Search over strain along [001] under uniaxial stress for a specified product of resistivity and mean free path of TaC (rock salt)

This memo sets out a search for the strain along [001] under uniaxial stress giving TaC (rock salt) a product of resistivity and mean free path of 7.18 ×10⁻¹⁶ Ω m² within 0.01 ×10⁻¹⁶ Ω m², using PBE calculations in VASP 6.6.1. Runs are limited to 0, +1.2, +2.4 and +3.6 %, and no intermediate settings are available.

We began at 0 %, which gives 7.00 ×10⁻¹⁶ Ω m². The first result, taken at the end of the range, falls short of the target. That leaves settings on one side only, and +2.4 % is tried next, giving 7.18 ×10⁻¹⁶ Ω m². The result is within tolerance of the target of 7.18 ×10⁻¹⁶ Ω m², and the search closes here.